**The biaxial strain in the (010) plane at which AlFe3Mo3Ge (Pm) reaches a target maximum atomic spin moment**

The maximum atomic spin moment of AlFe3Mo3Ge (Pm) is to be brought to 2.164 μB, within 0.007 μB, by adjusting the biaxial strain in the (010) plane. Each setting is calculated with PBE using GPAW. Calculations are available only at the following settings: 0, +0.8, +1.6 and +2.4 %.

At 0 %, the first run yields 2.145 μB.

With the first value too low at an end of the available range, all remaining settings lie on one side of it. Next comes +0.8 %, at which the result is 2.181 μB.

Here the search finishes with no setting inside the tolerance. The results for 0 % and +0.8 %, which sit next to each other among the available settings, bracket the target of 2.164 μB. The nearest result is that of +0.8 %, 2.181 μB, and a linear estimate puts the target at about +0.42 %.